Finding a crystal with the required ionisation energy among single layers

Task: among 10 single layers, identify one whose ionisation energy is 5.035 eV to within 0.040 eV. The ionisation energy is obtained with rSCAN calculations in GPAW, one crystal at a time.

From earlier calculations, the band gaps of the candidates are as follows.

```
candidate  band gap (eV)
ZnCdI4              2.60
GaTe                1.78
ZnCdCl4             4.81
Hf2Se3S             1.03
GaN                 2.48
AlBP2               1.87
Bi2Se3              1.15
WMoS4               1.76
AlBSb2              0.95
GaS                 2.79
```

We are guided by earlier results for single layers: where the band gap is larger, the ionisation energy is mostly higher as well. The calculation for GaS, taken first, gives 6.549 eV. Too high, so AlBSb2 is tried next, with its smaller band gap of 0.95 eV. Result: 5.030 eV. The result agrees with the target of 5.035 eV within the tolerance, so this is the crystal sought.